Here, PBEsol calculations in GPAW locate the biaxial strain in the (11-20) plane that gives Zr2TlC (P6_3/mmc) a density of 9.342 g/cm³ to within 0.040 g/cm³. Only the settings -3, -1.5, 0, +1.5 and +3 % are available for this search.

The first run, at 0 %, gives 9.221 g/cm³. The value so far is too low. Since stretching a crystal usually lowers its density, the search moves to −1.5 %, which gives 9.427 g/cm³. The settings −1.5 % and 0 % are neighbours, and the target of 9.342 g/cm³ lies between their results, but neither result falls within the tolerance. The closest is −1.5 %, with 9.427 g/cm³. A straight line between the two results reaches the target at about −0.9 %.